**Finding the strain along [001] under uniaxial stress at which Li3VO4 (Pnma) reaches a target transverse strain**

Which strain along [001] under uniaxial stress gives Li3VO4 (Pnma) a transverse strain of 0.80 %? We accept results within 0.08 %. The calculations use UPET 0.3.1 with PET-OMAD-S+D3(BJ). Only a fixed set of settings can be used. These are -3, -1.5, +1.5 and +3 %.

We begin with −1.5 % and obtain 0.40 %.

The last run gives a value that is too low. The next setting follows from the fact that a crystal that is stretched in one direction usually shrinks across it. It is −3 %, and it gives 0.82 %.

The result lies within the tolerance of the target value. We stop.